For Ga2AsP (R3m), the question is which strain along [0001] under uniaxial stress gives a density of 4.357 g/cm³, within 0.006 g/cm³. Calculations with GFN1-xTB, run in tblite, are used to answer it. Keep in mind that runs exist only for -1.5, 0, +1.5 and +3 %, so the answer must be one of these settings.

The search starts at 0 %, and the value there is 4.398 g/cm³.

The value so far is too high. Since stretching a crystal usually lowers its density, the next setting to try is +1.5 %, which gives 4.358 g/cm³.

The value of 4.358 g/cm³ at +1.5 % meets the target of 4.357 g/cm³, so the search is complete after two runs.